The band gap of crystals of space group R3m that contain sulfur: a targeted search

Among 9 crystals of space group R3m that contain sulfur, a crystal is sought whose band gap equals 0.21 eV to within 0.03 eV. Candidates are calculated one after the other with rev-vdW-DF2 in CP2K. Prior to these calculations, all structures were relaxed with PBEsol. For all candidates, the mean atomic mass is available beforehand. The values are as follows.

```
candidate,mean atomic mass (u)
Cd2SeS,84
ZnHgSeS,94
Zn3CdHgS5,67
Zn5Cd2Te6S,96
Zn3Hg2S5,76
Mg2Zn5Te6S,84
ZnCdSeS,72
MgZnSeS,50
Zn5Hg2Te6S,109
```

Among crystals of space group R3m that contain sulfur, a higher mean atomic mass has mostly gone with a smaller band gap in earlier results, and the search makes use of this.

The first crystal calculated is Zn3Hg2S5, with the result 0.31 eV. As the value exceeds the target, the next candidate is chosen with a higher mean atomic mass. This is Cd2SeS (84 u), which yields 0.58 eV. The value obtained for Cd2SeS departs from the target rather than approaching it. This shows that the mean atomic mass is not the only relevant factor, and further candidates are considered. As the value exceeds the target, the next candidate is chosen with a higher mean atomic mass. This is Zn5Cd2Te6S (96 u), which yields 0.19 eV. The search is complete, since this crystal meets the target, 0.21 eV.